The exercise asked at which thickness of a film with (110) faces the density of states at the Fermi level of MoSi2 (I4/mmm) reached 0.30 states/eV per atom, within 0.01 states/eV per atom. Calculations with PBE in FLEUR were used to answer it. The structures used here had first been relaxed with a different method, PBEsol. Only 6.8, 9, 11.3 and 13.5 Å were open to calculation, so the answer had to be chosen from among these values.

We began at 11.3 Å and obtained 0.33 states/eV per atom. Too high, but one run alone did not reveal which way to move. A run at 9 Å followed and gave 0.35 states/eV per atom. The last step went the wrong way, so the next run was made on the other side, at 13.5 Å. It gave 0.31 states/eV per atom. With 0.31 states/eV per atom at 13.5 Å, the target of 0.30 states/eV per atom was met after three runs.